Finding the biaxial strain in the (11-20) plane that gives Al2SbAs (R3m) the density I want

To find the biaxial strain in the (11-20) plane at which Al2SbAs (R3m) has a density of 3.939 g/cm³ (within 0.008 g/cm³), I ran a series of PBE calculations with Quantum ESPRESSO 7.5. The choice is restricted to -1, 0, +1 and +2 %, since those are the only settings at which runs can be made.

The first run, at 0 %, gives 3.888 g/cm³.

The value so far is too low, and since stretching a crystal usually lowers its density, the next setting to try is −1 %, which gives 3.942 g/cm³.

That falls within the tolerance, so no further runs are needed.